## Biaxial strain in the (100) plane and the band gap of HfSiO4 (Fmmm)

Calculations with PBEsol in VASP are used to locate the biaxial strain in the (100) plane at which the band gap of HfSiO4 (Fmmm) equals 4.09 eV to within 0.04 eV. Runs are available only at -1.2, 0, +1.2 and +2.4 %.

The search starts at 0 %, where the value is 4.35 eV. This is too high, and one run does not show which way to go, so a second run is made at +2.4 %. It gives 3.96 eV. A linear estimate from the last two runs puts the target near +1.6 %. The closest setting available is +1.2 %, and it yields 4.17 eV. Between the adjacent settings +1.2 % and +2.4 % the result crosses 4.09 eV, yet neither run is within the tolerance. Of the two, +1.2 % is closer, giving 4.17 eV. A linear estimate puts the crossing at about +1.7 %.